### Which of the sheets that contain tellurium has the wanted minimum direct gap

Calculations with HSE06+D3 in VASP are used to find which of 12 sheets that contain tellurium reaches a minimum direct gap of 1.72 eV, within 0.03 eV. We go through the candidates one by one.

Earlier calculations give the mean nearest-neighbour distance of each candidate. The table below lists these values.

| candidate | form | mean nearest-neighbour distance (Å) |
|---|---|---|
| Sb2Te2Se | 2 layers | 2.90 |
| InGeTe3 | single layer | 2.63 |
| Bi2Te3 | 3 layers | 3.08 |
| In2TeSe | 2 layers | 2.74 |
| SiSbTe3 | 2 layers | 2.58 |
| SiBiTe3 | 3 layers | 2.60 |
| InSiTe3 | 2 layers | 2.56 |
| YSiTe3 | 3 layers | 2.59 |
| As2Te2S | turned 180°, Te over S | 2.73 |
| Sn4TeS7 | 2 layers | 2.59 |
| ScSiTe3 | 2 layers | 2.55 |
| SiTe2 | single layer | 2.51 |

In earlier results for sheets that contain tellurium, crystals with a larger mean nearest-neighbour distance mostly show a smaller minimum direct gap. The choice of candidate follows this trend.

1. We start the search with As2Te2S and obtain 1.32 eV.
2. The result falls short of the target. So we look for a smaller mean nearest-neighbour distance and take InSiTe3, with 2.56 Å. Its result is 1.32 eV.
3. The value is below the target. We therefore choose SiTe2, which has a smaller mean nearest-neighbour distance of 2.51 Å, and obtain 2.24 eV.
4. The last two results define a straight line. It reaches the target at a mean nearest-neighbour distance of roughly 2.54 Å, so we take ScSiTe3, with 2.55 Å. The result is 1.70 eV.

That value is near enough to the target, and we stop here with this crystal.